For CsGaS2 (C2/c), the share of Cs replaced by Rb is varied until the density lies within 0.02 g/cm³ of 3.31 g/cm³. The density at each setting is calculated with PET-OMat-S in UPET 0.3.1. Runs are available only at 0, 25, 50, 75 and 100 %.

The search starts at 75 %, where the value is 3.08 g/cm³. This is too low, and one run does not show which way to go, so a second run is made at 50 %. It gives 3.17 g/cm³. A linear estimate from the last two runs puts the target near 11 %. The closest setting available is 0 %, and it yields 3.34 g/cm³. Between 0 % and 50 % lies the target, so 25 % is run and gives 3.26 g/cm³. The search ends without a match. Results for 0 % and 25 %, adjacent settings, lie on either side of 3.31 g/cm³, both outside the tolerance. The nearest is 0 % at 3.34 g/cm³. Interpolating linearly gives about 9 %.